Targeting a specified mean nearest-neighbour distance in Ti (hcp) through control of biaxial strain in the (10-10) plane

The aim is to find the biaxial strain in the (10-10) plane at which the mean nearest-neighbour distance of Ti (hcp) reaches 2.7894 Å, within 0.0050 Å. This is determined by a series of TM calculations in VASP 6.6.1. Within this study, a crystal can be evaluated at -2.4, -1.2, 0, +1.2 and +2.4 % only.

A first calculation is made at 0 % and returns 2.8649 Å.

So far the value is too high. It is known that stretching a crystal usually moves its atoms apart. The search therefore moves to −2.4 %, and the result is 2.7895 Å. The result lies within the tolerance, so the search is concluded.